We look for a crystal among 10 sheets that contain sulfur whose electron affinity is 5.10 eV, to within 0.08 eV. Each candidate is calculated in turn with LDA, using SIESTA.

Earlier calculations provide the band gap for every candidate, as summarised below.

```
candidate          form  band gap (eV)
Ga3Se2S    single layer           2.34
MnReS4     single layer           1.03
Bi2S3      single layer           1.03
SiS2       single layer           1.26
ZrS2           2 layers           0.81
Ge2SeS     single layer           1.06
ZrHfS4         4 layers           0.72
In2S3      single layer           0.90
GaIn2Se2S  single layer           1.87
Al2SeS     single layer           2.00
```

For sheets that contain sulfur, previous results indicate that the electron affinity is mostly smaller where the band gap is larger. This trend is used to choose candidates.

The first candidate is GaIn2Se2S, and its electron affinity comes out as 4.27 eV.

To bring the value up, we go to a smaller band gap. The candidate SiS2, at 1.26 eV, gives 5.09 eV.

It matches the target of 5.10 eV within the tolerance, and the search stops after two runs.